Among 15 films that contain iridium, one with a density of states near the Fermi level of 0.467 states/eV per atom within 0.050 states/eV per atom is sought. PBEsol calculations in Quantum ESPRESSO, one candidate at a time.

The mean nearest-neighbour distance of the candidates, from earlier calculations:

| candidate | crystal structure | film | mean nearest-neighbour distance (Å) |
|---|---|---|---|
| IrRu3(100) | Imm2 | 8.1 Å | 2.571 |
| ScIrSi3(100) | I4mm | 8.1 Å | 2.413 |
| Rh2Ir3(111) | – | 11 Å, Rh at the surface | 2.668 |
| Pd2Ir3(111) | – | 11 Å, Pd at the surface | 2.683 |
| RhIr(0001) | – | 9 Å, Ir at the surface | 2.649 |
| IrSi(001) | Pnma | 12.6 Å | 2.394 |
| Pd3Ir(010) | P2_1/m | 3.9 Å | 2.547 |
| TiIrO4(010) | P2_1/c | 7.3 Å | 1.903 |
| Co2AgIr(110) | Pmmm | 4.3 Å | 2.488 |
| IrO2(100) | rutile | 13.5 Å | 1.952 |
| Ti2AlIr2Si3(010) | – | 9 Å, Al at the surface | 2.402 |
| Pd2RhIr(010) | C2/m | 8.1 Å | 2.602 |
| Al5Ni2IrRu2(110) | P4mm | 6.3 Å | 2.491 |
| ScIr3(111) | Cu3Au type | 6.7 Å | 2.690 |
| IrRu2(0001) | CdI2 type | 13.2 Å | 2.635 |

Previous results for films that contain iridium mostly pair a larger mean nearest-neighbour distance with a higher density of states near the Fermi level, and candidates are chosen accordingly. First candidate: IrRu2(0001), 1.165 states/eV per atom. The result is too high, which points to a smaller mean nearest-neighbour distance. The next candidate is therefore IrSi(001), with a mean nearest-neighbour distance of 2.394 Å, and it gives 0.442 states/eV per atom. Close enough to 0.467 states/eV per atom, so this is the crystal sought.